**Minimum direct gap of Ca2WTeO8 (I-4) as a function of biaxial strain in the (100) plane**

For Ca2WTeO8 (I-4), which biaxial strain in the (100) plane gives a minimum direct gap of 2.42 eV? Within 0.02 eV is close enough. Calculations with PBEsol in VASP 6.6.1 will tell. Bear in mind that the runs are limited to -3, -2, -1 and 0 %.

A first calculation at 0 % gives 2.81 eV. Starting at an extreme setting gave a value that was too high. Only one direction is now open. The next run uses -2 % and returns 2.66 eV.

Closer, but not there yet. Going further, to -3 %, gives 2.43 eV. Done. At -3 % we get 2.43 eV, which meets the target of 2.42 eV.

The runs above are summarised in the table that follows, in the order in which they were made.

| strain (%) | minimum direct gap (eV) |
|---|---|
| 0 | 2.81 |
| -2 | 2.66 |
| -3 | 2.43 |